You want to know which of 12 point defects in crystals that contain aluminium comes to a substitution energy of 5.251 eV, give or take 0.300 eV. I work through them one at a time with HSE06 in the unnamed plane-wave code. Earlier calculations give the change in volume per atom for each candidate, listed below.

| candidate | crystal structure | defect | change in volume (%) |
|---|---|---|---|
| AlCo | CsCl type | Cd-doped, cell of 32 atoms | 2.0 |
| Al3Ni2 | P-3m1 | Hg-doped, cell of 30 atoms | 1.6 |
| TiAl5Ru6 | Cmmm | In-doped, cell of 36 atoms | 1.4 |
| Al4Bi2O9 | Pbam | Ti-doped, cell of 30 atoms | −0.9 |
| Nb4Al3 | P6/mmm | Sn-doped, cell of 28 atoms | 1.2 |
| TaAl3 | I4/mmm | In-doped, cell of 36 atoms | 1.1 |
| Ti2AlN | P6_3/mmc | Pb-doped, cell of 32 atoms | 3.6 |
| BaAl2Se2S2 | Cccm | O-doped, cell of 28 atoms | −2.0 |
| AlNi | CsCl type | Si-doped, cell of 32 atoms | 1.2 |
| AlN | wurtzite | Cl-doped, cell of 72 atoms | 2.4 |
| BaAl2O4 | P6_322 | S-doped, cell of 42 atoms | 4.5 |
| Sr3Al2O6 | I4/mmm | S-doped, cell of 44 atoms | 3.8 |

For point defects in crystals that contain aluminium, earlier results show the change in volume per atom and the substitution energy mostly rising together. I use this to pick the next candidate. For Sn-doped Nb4Al3, the first candidate, the substitution energy comes out at 1.095 eV. Too low, so I move to a larger change in volume per atom. Pb-doped Ti2AlN has 3.6 % and comes out at 5.348 eV. This meets the target 5.251 eV within the tolerance, and the search ends with this crystal.